Screening of crystals that contain aluminium by band gap

The aim was to find which of 8 crystals that contain aluminium had a band gap of 2.320 eV, within 0.200 eV. The band gap was calculated for one candidate at a time with GLLB-SC in GPAW. Before these calculations, the structures had been relaxed with PBE.

The candidates, with their mean atomic mass as already known:

\begin{tabular}{lrr}
\hline
candidate & structure & mean atomic mass (u) \\
\hline
MgAlGaO4 & Imma & 26 \\
CaLiAlF6 & P-31m & 21 \\
Al4SbAsP2 & Cm & 46 \\
ScAlO3 & R3c & 24 \\
YSc2Al2GaN6 & C2 & 32 \\
AlBiO3 & R32 & 57 \\
Al2GaN3 & Cmc2\_1 & 28 \\
AlGaAsP & R3m & 51 \\
\hline
\end{tabular}

Previous results for crystals that contain aluminium indicated that the band gap mostly fell as the mean atomic mass rose, those with a higher mean atomic mass having a smaller band gap. The search followed this.

1. The calculation for CaLiAlF6, taken first, gave 6.826 eV.
2. The result was too high. Next came Al4SbAsP2, with a higher mean atomic mass of 46 u, which gave 1.573 eV.
3. The result was too low. Next came YSc2Al2GaN6, with a lower mean atomic mass of 32 u, which gave 2.943 eV.

No untried candidate was found with a mean atomic mass between 32 u and 46 u, the range in which the results and the search rule placed the wanted crystal. The nearest value recorded was 2.943 eV, for YSc2Al2GaN6. The search was closed at that point.